### Searching among crystals that contain gallium for a chosen Young's modulus

We search 16 crystals that contain gallium for one with a Young's modulus of 86.49 GPa, give or take 9.00 GPa, running PET-OMAD-S in UPET 0.3.1 for one candidate at a time.

For each candidate, the volume per atom is already known from earlier calculations. The table collects these values.

| candidate | volume per atom (Å³) |
|---|---|
| GaAgPtRu (F-43m) | 14.625 |
| YAl2GaN4 (I4/mmm) | 10.479 |
| Ga2In4Sb5N (P3m1) | 29.127 |
| GaIn2Se3 (P-3m1) | 23.275 |
| GaMo6As (Pm-3) | 14.783 |
| GaAl3As4 (I-42m) | 22.872 |
| Al2GaSb2As (I-4m2) | 26.742 |
| GaPO4 (I-4) | 15.104 |
| Ga4CdBi4S (R3m) | 30.275 |
| GaInSb2 (R3m) | 31.582 |
| GaInAsP (Pmm2) | 23.998 |
| AlGa4P5 (I-4m2) | 20.181 |
| Al2Ga4AsP2N3 (C2) | 15.262 |
| AlGa2N3 (I-4m2) | 11.080 |
| AlGa4Sb4As (Cm) | 27.390 |
| Y3Al2GaIn2N8 (Cm) | 11.876 |

The choice follows a trend from earlier results: in crystals that contain gallium, the volume per atom and Young's modulus mostly move in opposite directions, so a larger volume per atom points to a lower Young's modulus.

Starting candidate GaAgPtRu. Result: 130.95 GPa. That is too high, so we move to a crystal with a larger volume per atom: AlGa4P5, at 20.181 Å³. It gives 111.62 GPa. The linear estimate from the last two results points to a volume per atom near 27.404 Å³. The closest remaining candidate is AlGa4Sb4As, at 27.390 Å³. Result: 73.59 GPa. Linear estimate: a volume per atom of about 24.945 Å³. Nearest remaining candidate: GaInAsP (23.998 Å³). Result: 82.47 GPa. That matches 86.49 GPa, and the search ends with this crystal after four runs.